This search looks for the strain along [11-20] under uniaxial stress that gives ReSnSe2S2 (P3m1) a volume per atom of 20.877 Å³ ± 0.003 Å³. The runs are made with PBE+D3(BJ) in the unnamed plane-wave code. The available settings are limited to -3, -2, -1 and 0 %.

A first calculation at -2 % yields 20.808 Å³. So far the value is too low. It is known that stretching a crystal usually gives it more volume. This points to 0 % as the next setting. The result is 20.887 Å³. The target lies between the results at -2 % and 0 %. So the next run is at -1 %, between them. It gives 20.871 Å³. The target 20.877 Å³ is bracketed by two neighbouring settings, -1 % and 0 %. Both results lie outside the tolerance. So no setting is found. The closest is -1 %, which gives 20.871 Å³. Linear interpolation suggests about -0.6 %.

All runs are listed below in the order they were made.

```
strain (%)  volume per atom (Å³)
-2                        20.808
0                         20.887
-1                        20.871
```